Target: an elastic constant C11 of 76 GPa, within 5 GPa, among 15 crystals that contain iodine. Each candidate is calculated in turn with MACE-MPA-0 in MACE 0.3.16.

The volume per atom of each candidate is known from earlier calculations:

| candidate | volume per atom (Å³) |
|---|---|
| Ag2ICl (R-3m) | 25.6 |
| CuAgIBr (R3m) | 29.6 |
| Zr2Fe2AsI (R3m) | 17.2 |
| Cu5AuI6 (P3m1) | 29.1 |
| LiAgIBr (R3m) | 26.5 |
| Cs3ICl2 (P-6m2) | 48.3 |
| CsSrI2Cl (P4/mmm) | 48.2 |
| Sr2AgIO6 (Fm-3m) | 14.8 |
| CsIBr2 (R-3m) | 42.8 |
| Sc2BiIO4 (P4/mmm) | 19.2 |
| KTlI2 (P4/mmm) | 40.3 |
| Cs2LiInI6 (P4/mmm) | 45.7 |
| CsLiI2 (P-3m1) | 41.5 |
| VHI (P6_3/mmc) | 23.6 |
| RbLuAsI (R3m) | 34.5 |

Earlier results for crystals that contain iodine show that those with a larger volume per atom mostly have a lower elastic constant C11, which guides the choice. The elastic constant C11 of Cs3ICl2, the first candidate, comes out as 18 GPa. The value is below the target. A candidate with a smaller volume per atom, KTlI2 at 40.3 Å³, gives 30 GPa. To raise the result, CuAgIBr is chosen for its smaller volume per atom of 29.6 Å³. It gives 46 GPa. Since the value falls short of the target, VHI follows, with a smaller volume per atom (23.6 Å³) and a result of 49 GPa. Too low, so we move to a smaller volume per atom: Sc2BiIO4, with 19.2 Å³, gives 148 GPa. The search closes without a hit. Its rule and the data so far call for a volume per atom in the range 19.2 Å³ to 23.6 Å³ to reach 76 GPa. No untried candidate lies in that range. The best result, from five runs, was 49 GPa for VHI.